# Controlling the volume per atom of IrRu3 (Pmm2) by biaxial strain in the (010) plane

The question is at which biaxial strain in the (010) plane the volume per atom of IrRu3 (Pmm2) reaches 13.649 Å³, within 0.030 Å³. Calculations with PET-MAD-S 1.6 in UPET 0.3.1 answer it. Calculations are available only at -1.5, -0.75, 0, +0.75 and +1.5 %, so the answer must be chosen from these settings.

At 0 %, the starting point, the result is 13.713 Å³. Because stretching a crystal usually gives it more volume, a value that is too high calls for a move to -0.75 %. That setting gives 13.561 Å³. Between the neighbouring settings -0.75 % and 0 % the result crosses 13.649 Å³, but no available setting lands within the tolerance. The closest is 0 %, at 13.713 Å³. A linear estimate puts the crossing at about -0.32 %.